Here the search runs over 11 crystals of two elements: the aim is a minimum direct gap of 7.34 eV, within 0.20 eV, and each candidate is calculated on its own with PW91 in FLEUR. The structures used here come from an earlier relaxation with r2SCAN, a different method from the one used for the values. For every candidate, the mean atomic mass is known in advance:

```
candidate    structure  mean atomic mass (u)
ZnS             P6_3mc                    49
BeSe          P4_2/mnm                    44
ZnS          NiAs type                    49
AgCl         rock salt                    72
MgF2            rutile                    21
BaS          rock salt                    85
SrSe         rock salt                    83
BeO           P4_2/mnm                    13
ZnS        zinc blende                    49
BeS           P4_2/mnm                    21
TiO2          fluorite                    27
```

The choice is guided by what earlier results show for crystals of two elements: those with a higher mean atomic mass mostly have a smaller minimum direct gap. The first candidate is ZnS (zinc blende), with a minimum direct gap of 2.12 eV. The last result is too low. Going to a lower mean atomic mass means BeO, with 13 u, and its result is 7.31 eV. With that result, the search has found its crystal, after two runs.